# Finding a crystal with a chosen mean nearest-neighbour distance among crystals of three elements

To find which of 15 crystals of three elements has a mean nearest-neighbour distance of 1.983 Å within 0.030 Å, I calculated the mean nearest-neighbour distance for one candidate at a time with PET-OMat-S in UPET 0.3.1. The mean atomic mass is already known for every candidate, as listed below.

| candidate | mean atomic mass (u) |
|---|---|
| Si4GeC3 (Pmm2) | 27.63 |
| Co2Cu4Ag (C2/m) | 68.56 |
| Mg3H3N (Pm-3m) | 12.85 |
| MnSiO4 (Cmmm) | 24.50 |
| V3C2F (P-4m2) | 32.64 |
| ZrTi3O8 (Cmmm) | 30.23 |
| BaPd3O4 (Cmmm) | 65.07 |
| NiPdSn2 (P2_1/m) | 100.63 |
| Nb2NiSe6 (P4_2/mnm) | 79.81 |
| LiLaNi (P-62m) | 68.18 |
| Mn4Ni7Pt5 (Cmm2) | 100.38 |
| Ti2AlSn (P6_3/mmc) | 60.36 |
| CeAlSi (I4_1md) | 65.06 |
| NiPtSi2 (P2_1/m) | 77.49 |
| EuMnO2 (R-3m) | 59.72 |

Earlier results for crystals of three elements show that those with a higher mean atomic mass mostly have a larger mean nearest-neighbour distance. That is a useful guide when choosing the next candidate.

Starting with NiPdSn2, the result is 2.611 Å. That is too high, so the next candidate should have a lower mean atomic mass: EuMnO2, with 59.72 u. It gives 2.370 Å. To bring the value down, the next candidate needs a lower mean atomic mass. That is Si4GeC3, with 27.63 u, which gives 1.970 Å. So this crystal is the one, found after three runs.